At which strain along [001] under uniaxial stress does AlGa2InO6 (Cm) reach a band gap of 1.74 eV, within 0.01 eV? This is determined by calculations with LDA in CP2K 2026.2. Input structures: relaxed with PBE. The permitted settings are -2, -1, 0, +1 and +2 %. No other values can be requested.

The search starts at 0 %, which gives 1.83 eV. This is too high. A single run does not show which direction lowers the value, so a second run is made at −1 %. It gives 1.88 eV. From the last two points, a straight line predicts the target at about +1.8 %. Running at +2 %, the nearest available value, gives 1.73 eV. The result matches 1.74 eV within the tolerance. The search ends after three runs.